Selecting from crystals that contain indium by minimum direct gap

We have 10 crystals that contain indium and want one with a minimum direct gap of 0.666 eV, within 0.060 eV. The minimum direct gap is calculated for one candidate at a time, with PBEsol+D3(BJ) using GPAW 26.7.0. These calculations start from structures that had been relaxed with PBE+D3(BJ), not with the method used for the values themselves. For each candidate we already know the mean atomic mass, as the following table shows.

```
candidate      structure  mean atomic mass (u)
InH4NF4           I4/mcm                    21
InTe            P6_3/mmc                   121
AlGaIn2Se3S         P3m1                    74
In2SeS            P6_3mc                    85
Ga3In9TeSe6S5       P31m                    84
Ga2In6Se5S3           Pm                    82
AlGa4In3Te8         P3m1                   104
Ga3InTe4            P3m1                   104
In3Se2S               Cm                    89
InAgCl4             C2/m                    61
```

In earlier results for crystals that contain indium, the mean atomic mass and the minimum direct gap have mostly moved in opposite directions, so that a higher mean atomic mass usually means a smaller minimum direct gap. We follow this pattern when choosing the next candidate.

We begin with Ga2In6Se5S3. Its minimum direct gap comes out as 0.468 eV. Below the target: a lower mean atomic mass is needed, and AlGaIn2Se3S, at 74 u, gives 0.553 eV. Joining the last two results with a straight line points to a mean atomic mass near 63 u. The closest remaining candidate is InAgCl4, at 61 u, which yields 1.758 eV. After three runs, it is worth taking stock. The rule behind the search, together with the values computed so far, places the wanted mean atomic mass between 61 u and 74 u. None of the candidates left to try has a value in that interval, so the search stops at this point. Of the crystals computed, AlGaIn2Se3S came closest, at 0.553 eV.